Using ABINIT 10.8.3 with PBEsol, candidates among 13 crystals of two elements are calculated one by one until one has a phonon-limited resistivity at 300 K of 34 μΩ cm, within 1 μΩ cm.

Each candidate already has a calculated Fermi velocity. These are:

```
candidate             mean Fermi velocity (×10⁵ m/s)
In2Pt (antifluorite)                           11.45
PtSn2 (fluorite)                                9.02
ScB2 (P6/mmm)                                   6.07
Zr3Al (Cu3Au type)                              3.41
VMo (CsCl type)                                 6.91
Mg2Zn (antifluorite)                            9.24
LuAg (CsCl type)                                6.27
NbH2 (fluorite)                                 5.58
LaS (rock salt)                                 7.07
NbMo3 (Fm-3m)                                   6.83
YMg3 (Fm-3m)                                    6.22
ZrOs (CsCl type)                                9.40
Ga2Au (antifluorite)                           11.17
```

Guide for the choice: in earlier results for crystals of two elements, a higher Fermi velocity mostly comes with a lower phonon-limited resistivity at 300 K. The first calculation, for NbMo3, gives 6 μΩ cm. To bring the value up, NbH2 is chosen (Fermi velocity 5.58 ×10⁵ m/s, lower). Result: 12 μΩ cm. The result lies below the target. The next candidate therefore has a lower Fermi velocity: Zr3Al, at 3.41 ×10⁵ m/s, which gives 34 μΩ cm. This is the crystal that was looked for, so the search stops here.